### Share of P replaced by Ge and the lattice parameter a of TaNbP2 (Cm)

The question addressed here is at which share of P replaced by Ge the lattice parameter a of TaNbP2 (Cm) comes to 15.09 Å, allowing a deviation of 0.01 Å. Calculations with MACE-MPA-0, run in MACE 0.3.16, are used to answer it. Because runs are possible only at 0, 5.56, 8.33 and 16.67 %, any setting outside this list lies beyond what the data set can address.

The initial run is made at 5.56 % and gives 15.14 Å.

Being too high, this first value calls for a second run to find the direction. At 16.67 % the result is 15.26 Å.

Drawing a straight line through the two most recent results puts the target at about 0.9 %. The closest setting that can be used is 0 %, which gives 15.09 Å.

With this the search was complete, since the result is within the tolerance.